The question is which shear strain between [1-100] and [11-20] brings the mean nearest-neighbour distance of Al (P6_3/mmc) to 2.824 Å, with a tolerance of 0.001 Å. It is answered with PBE calculations in VASP 6.6.1. Results can be obtained for 0, +0.75, +1.5 and +2.25 %, and for no setting in between or beyond.

The search begins at 0 %, which gives 2.850 Å.

The first run used the setting at one end of the range. Its value was too high. Only settings on one side are left, so +0.75 % is next. It gives 2.842 Å.

The last two runs define a straight line that meets the target at about +2.44 %. Running at the nearest available setting, +2.25 %, gives 2.823 Å.

The value falls inside the tolerance, which ends the search.